### Tuning the transverse strain of Al2NiCuRu2 (P4mm) by strain along [100] under uniaxial stress

We look for the strain along [100] under uniaxial stress at which the transverse strain of Al2NiCuRu2 (P4mm) reaches −0.15 %, within 0.04 %, using MACE-MPA-0 in MACE. The available settings are -1, -0.5, +0.5 and +1 %, and runs are limited to these.

We start at −0.5 % and obtain 0.18 %. So far the result is too high. Given that a crystal that is stretched in one direction usually shrinks across it, +0.5 % is the natural next step, and it gives −0.18 %. This lies within the tolerance of the target, so the search ends after two runs.